**Identifying a crystal with a specified effective electron mass among crystals of space group R-3m**

The task is to identify, among 8 crystals of space group R-3m, one with an effective electron mass of 0.353 mₑ within 0.006 mₑ. Calculations with revTPSS in VASP are carried out for one candidate at a time. The geometries were not relaxed in the present calculations. They had been relaxed earlier with r2SCAN. For each candidate, the minimum direct gap has been determined in earlier calculations. These values are as follows.

```
candidate   minimum direct gap (eV)
Zn2AlGa3O8                    3.001
Sc3Zn2AlO8                    3.268
Mg2ZnCdO4                     1.820
Sc2AlIn2N5                    1.846
Zn2AlIn3O8                    1.691
Sc2GaIn2N5                    1.670
CdPbSe2                       0.849
YSc2In2N5                     1.180
```

Among crystals of space group R-3m, earlier results indicate that a larger minimum direct gap mostly goes with a larger effective electron mass. The selection of candidates is guided accordingly. The first candidate is Sc2GaIn2N5, whose effective electron mass comes out as 0.181 mₑ. Because the result is too low, a candidate with a larger minimum direct gap followed, namely Sc3Zn2AlO8 with 3.268 eV. The calculated value is 0.354 mₑ. The result matches the target of 0.353 mₑ, so this is the crystal that was looked for.